Calculations with LDA, performed with FLEUR MaX-R8.1, are used to establish at which biaxial strain in the (010) plane the minimum direct gap of SnO (Pmn2_1) comes to 1.841 eV within 0.007 eV. The crystal structures had been relaxed beforehand with PBE+D3(BJ). The settings open to calculation are restricted to -0.5, 0, +0.5 and +1 %.

The first run, at 0 %, gives 1.861 eV. This value is too high. Since a single run does not show in which direction to proceed, a second run is made at +1 %. It gives 1.926 eV. A straight line through the last two runs reaches the target at about -0.31 %. The nearest available setting is -0.5 %, which gives 1.828 eV. No setting meets the tolerance. The settings -0.5 % and 0 % are neighbours, and their results enclose the target of 1.841 eV without either coming close enough. Of the two, -0.5 % comes closest, giving 1.828 eV. Interpolating linearly between them, the target would be reached at about -0.30 %.